## Finding a crystal with a chosen density of states near the Fermi level among crystals that contain rhodium

The question here is which of 15 crystals that contain rhodium has a density of states near the Fermi level of 1.28 states/eV per atom, within 0.05 states/eV per atom. The density of states near the Fermi level is calculated one candidate at a time with PBEsol in GPAW. Before these calculations, all structures were relaxed with PBE. To guide the choice, the table below gives the known mean atomic mass of every candidate.

```
candidate  structure  mean atomic mass (u)
Al2Cu3Rh3       R-3m                  69.2
LaRh2B2C      I4/mmm                  63.1
CuRh       NiAs type                  83.2
CoRh            R-3m                  80.9
Rh3Re       P6_3/mmc                 123.7
RhIr2      CdI2 type                 162.5
Co4AgRh          P-6                  74.4
Al3CoPtRh       P4mm                  73.0
RhSi          P2_1/c                  65.5
CuRh            R-3m                  83.2
NiPt2Rh         P3m1                 137.9
Co2Rh      CdI2 type                  73.6
TiRh          P4/mmm                  75.4
Al4CuRh       P4/mmm                  45.7
Mn3Al3Rh2      P-6m2                  56.4
```

The choice of candidates is guided by earlier results for crystals that contain rhodium, in which a higher mean atomic mass mostly came with a higher density of states near the Fermi level.

The search begins with Al4CuRh. Its calculated density of states near the Fermi level is 0.48 states/eV per atom. To bring the value up, we go to a higher mean atomic mass. The candidate CuRh (NiAs type), at 83.2 u, gives 1.49 states/eV per atom. A straight line through the last two results places the target at a mean atomic mass of about 75.4 u. The closest remaining candidate is TiRh (75.4 u), which gives 1.25 states/eV per atom. This crystal is the one sought, and the search ends with three runs in total.